### Density of BaSrTi2O6 (Fm-3m) as a function of biaxial strain in the (001) plane

At what biaxial strain in the (001) plane does the density of BaSrTi2O6 (Fm-3m) come to 5.393 g/cm³, within 0.010 g/cm³? To answer this, we carried out rigid-ion Morse calculations with LAMMPS 22 Jul 2025. Only the settings 0, +1.5, +3 and +4.5 % are accessible in these calculations.

The first run, at 0 %, gives 5.552 g/cm³.

Our value is too high. We know that stretching a crystal usually lowers its density, so the next setting to try is +3 %, and it yields 5.389 g/cm³. At +3 %, the result of 5.389 g/cm³ lies within the tolerance, and the search ends after two runs.